### Selecting among crystals that contain oxygen by band gap

A band gap of 1.69 eV, to within 0.20 eV, is sought among 13 crystals that contain oxygen. Each candidate in turn is calculated with r2SCAN in the unnamed plane-wave code. Each candidate is listed below together with its mean atomic mass, which is already known.

| candidate | structure | mean atomic mass (u) |
|---|---|---|
| SrSnO3 | I4/mcm | 50.87 |
| TiO | P-62m | 31.93 |
| ZrO2 | P4_2/mnm | 41.07 |
| Ca3V2O8 | C2/m | 26.93 |
| TiO2 | P4_2/nmc | 26.62 |
| NaIO3 | Pnma | 39.58 |
| SiO2 | P4_2/nmc | 20.03 |
| MgO | wurtzite | 20.15 |
| CoO | rock salt | 37.47 |
| HgO | P3_221 | 108.29 |
| SiO2 | Imma | 20.03 |
| Mg5H2O6 | P-3m1 | 16.89 |
| HfO2 | Pnma | 70.16 |

Previous work on crystals that contain oxygen shows that a higher mean atomic mass usually goes with a smaller band gap. Within crystals that contain oxygen, this serves as a guide when choosing which candidate to calculate.

Beginning with TiO2, the result is 2.94 eV. The result is above the target, which points to a crystal with a higher mean atomic mass. NaIO3, whose mean atomic mass is 39.58 u, gives 4.19 eV. This goes against the rule of thumb: NaIO3 lies further from the target, showing that mean atomic mass is not the whole story. The search goes on. Since the result exceeds the target, HfO2 is chosen next for its higher mean atomic mass of 70.16 u. Its value is 3.98 eV. Too high, so the search moves to a higher mean atomic mass. HgO, at 108.29 u, yields 1.74 eV. This is the crystal sought, as its value is close enough to 1.69 eV.